### Search over biaxial strain in the (0001) plane for a target mean nearest-neighbour distance of ZrTiN2 (P-6m2)

This search looked for the biaxial strain in the (0001) plane that brought the mean nearest-neighbour distance of ZrTiN2 (P-6m2) to 2.1845 Å, within 0.0020 Å, using PET-MAD-S 1.6 calculations in UPET. No runs were possible at settings other than -1.5, -0.75, 0, +0.75 and +1.5 %.

At 0 %, the first result was 2.1945 Å.

At this point the result was too high. It is known that stretching a crystal usually moves its atoms apart, so the search moved to -0.75 %. This gave 2.1856 Å. The run at -0.75 % gave 2.1856 Å, close enough to 2.1845 Å, so no further runs were made. The search took two runs.